Task: find the biaxial strain in the (100) plane at which SiO2 (rutile) has a band gap of 7.4 eV, give or take 0.1 eV. Each run uses HSE06 in Quantum ESPRESSO. The geometries come from an earlier relaxation with PBEsol. Bear in mind that the runs are limited to -2, -1, 0, +1 and +2 %.

Run one, at 0 %, returns 7.6 eV. That is too high. A second point is needed to see the trend. At -1 % the value is 7.8 eV. From the last two runs, a linear estimate gives roughly +1.0 %. The closest setting we can use is +1 %. There the value is 7.3 eV. This meets the target of 7.4 eV. We stop here.